**Finding the pressure that gives Al2B2PN3 (Pmm2) a desired band gap**

At which pressure does the band gap of Al2B2PN3 (Pmm2) come to 1.33 eV, within 0.01 eV? We settle this by calculations with LDA in ABINIT. These calculations start from structures previously relaxed with rev-vdW-DF2. Calculations are available only at the following settings: 0, 0.5, 1 and 2 GPa.

A first calculation at 0 GPa yields 1.48 eV. Starting at the limit of the range, the first run gave too high a value. The remaining settings all lie on one side of it. Of these, 1 GPa comes next. Its run gives 1.42 eV. A straight line through the last two runs reaches the target at about 2.50 GPa. The nearest available setting is 2 GPa, which gives 1.32 eV. Since this agrees with 1.33 eV within the tolerance, the search is complete after three runs.